The task is to find the biaxial strain in the (0001) plane that brings the mean nearest-neighbour distance of KLiNb2O6 (R3m) to 1.9336 Å. A deviation of up to 0.0007 Å is accepted. We use r2SCAN in VASP 6.6.1. The available settings are -1.6, -0.8, 0, +0.8 and +1.6 %. No others can be used.

At 0 %, the first run yields 1.9268 Å. A value that is too low calls for a change of setting. Since stretching a crystal usually moves its atoms apart, the change went toward +1.6 %. This gave 1.9341 Å. The value falls within the tolerance. The search took two runs in all.